Search over biaxial strain in the (0001) plane for a target band gap in Si3N4 (P31c)

Calculations with PBE in GPAW 26.7.0 were used to establish at which biaxial strain in the (0001) plane the band gap of Si3N4 (P31c) comes to 5.17 eV, with a tolerance of 0.06 eV. Calculations are available only at -3, -1.5, 0, +1.5 and +3 %.

At 0 %, the first calculation yielded 4.66 eV. As the result lies below the target and the trend is not yet known, a second point was calculated at -1.5 %, with the result 4.94 eV. A straight line through the last two runs reaches the target at about -2.7 %. The nearest available setting, -3 %, gave 5.17 eV. This lies within the tolerance, and the search was completed.